The question for GaInS3 (C2/m) is which biaxial strain in the (100) plane puts its band gap at 2.50 eV, allowing 0.02 eV either way. We find out with PBE0@PBE calculations in GPAW. The calculations start from structures that had already been relaxed with PBE. The settings available for the runs were -2, -1, 0, +1 and +2 %, and no others.

At 0 %, the first calculation gives 2.25 eV. That is too low, and one run does not tell us which way to go, so a second run follows at +1 %. It gives 2.17 eV.

Going by a straight line through the last two runs, the target lies at about -3.1 %. So the next run is at -2 %, the nearest possible setting, which gives 2.51 eV. With this result inside the tolerance, we can stop the search.

For reference, every run from this section is collected in the following table, in the order it was carried out.

| strain (%) | band gap (eV) |
|---|---|
| 0 | 2.25 |
| 1 | 2.17 |
| -2 | 2.51 |